Among 11 crystals with the cubic Laves structure, a crystal with a density of 3.2 g/cm³ (tolerance 0.4 g/cm³) is sought. Each candidate is calculated separately with PW91 in SIESTA.

Known values of mean atomic mass for all candidates:

\begin{tabular}{lr}
\hline
candidate & mean atomic mass (u) \\
\hline
ZrW2 & 153.0 \\
Fe2Ni & 56.8 \\
LuAl2 & 76.3 \\
BaAl2 & 63.8 \\
LaAl2 & 64.3 \\
ScAl2 & 33.0 \\
SrIr2 & 157.4 \\
TaV2 & 94.3 \\
MgW2 & 130.7 \\
MgZn2 & 51.7 \\
SrAl2 & 47.2 \\
\hline
\end{tabular}

Earlier results for crystals with the cubic Laves structure show that those with a higher mean atomic mass mostly have a higher density. This guides the choice of candidates.

1. The search begins with Fe2Ni, which gives 8.0 g/cm³.
2. Above target. Selecting a lower mean atomic mass: ScAl2, mean atomic mass 33.0 u, result 3.0 g/cm³.

This crystal meets the criterion, which concludes the search.